## Finding a suitable minimum direct gap among sheets that contain gallium

The question was which of 13 sheets that contain gallium would reach a minimum direct gap of 1.90 eV, to within 0.07 eV. To answer it, the minimum direct gap was calculated for one candidate after another with rev-vdW-DF2, using VASP.

Before the search, the mean nearest-neighbour distance of each candidate was collected from earlier calculations:

```
candidate	form	mean nearest-neighbour distance (Å)
GaInS2	3 layers	2.450
Ga4Se3S	single layer	2.429
GaBi2SbTe6	2 layers	2.914
Ga4TeSeS2	2 layers	2.447
Ga2Se5	single layer	2.445
Ga3In3Te2Se4	single layer	2.585
AlGaO3	single layer	1.831
GaIn3Se3S	2 layers	2.561
Ga2SeS	4 layers	2.417
GaS	parallel, S over Ga	2.348
Ga2TeS	2 layers	2.486
GaSb3Te2SeS3	single layer	2.670
Ga2TeSe	turned 180°, Se over Te	2.521
```

The choice was guided by earlier results for sheets that contain gallium, in which a larger mean nearest-neighbour distance was mostly found together with a smaller minimum direct gap.

The first candidate was Ga4TeSeS2, with a calculated minimum direct gap of 0.85 eV. The value was too low. The next candidate therefore had a smaller mean nearest-neighbour distance: AlGaO3, with 1.831 Å, which gave 2.22 eV. Because the result was too high, the search turned to a larger mean nearest-neighbour distance. Ga2SeS, with a mean nearest-neighbour distance of 2.417 Å, gave 1.05 eV. To bring the value up, a candidate with a smaller mean nearest-neighbour distance was needed. The choice was GaS, at 2.348 Å, and its result was 2.09 eV. After four runs, the search ended without a match. Based on the results so far and the rule that guided the search, the wanted crystal should have had a mean nearest-neighbour distance between 2.348 Å and 2.417 Å, but none of the untried candidates fell in that range. The closest result was that of GaS, at 2.09 eV.